Which of 12 crystals of space group C2/c that contain oxygen had a band gap of 2.268 eV, within 0.100 eV? To find out, we calculated the band gap of one candidate at a time, using PBE in SIESTA 5.4.2.

We began by looking up the formation energy of each candidate, which earlier calculations had already provided. These values are collected here.

| candidate | formation energy (eV/atom) |
|---|---|
| Li2ZrO3 | −2.8184 |
| CoH2SeO5 | −0.7141 |
| ScInSi2O7 | −2.6448 |
| MgGeO3 | −2.0395 |
| Ba2HgO3 | −2.0136 |
| NaInSi2O6 | −2.3157 |
| Y2ZrO5 | −3.5684 |
| NaScSi2O6 | −2.8774 |
| Zr3HfO8 | −3.4850 |
| ScTaO4 | −3.2188 |
| Li2HfO3 | −2.8639 |
| YScSi2O7 | −3.1616 |

Our choice was guided by earlier results for crystals of space group C2/c that contain oxygen. In those, a higher formation energy had mostly come with a smaller band gap. We began with ScTaO4 and obtained a band gap of 3.692 eV. We were above the target. Following the rule of thumb, we tried NaInSi2O6, whose formation energy of −2.3157 eV/atom is higher. The result was 3.332 eV. The last value was too high, so we looked for a higher formation energy. With −2.0136 eV/atom, Ba2HgO3 fit, and it gave 1.317 eV. A straight line through the last two results gave about −2.1562 eV/atom for the formation energy we needed. The closest candidate still available was MgGeO3, at −2.0395 eV/atom, and it gave 2.303 eV. This crystal met the target of 2.268 eV within the tolerance, so we stopped.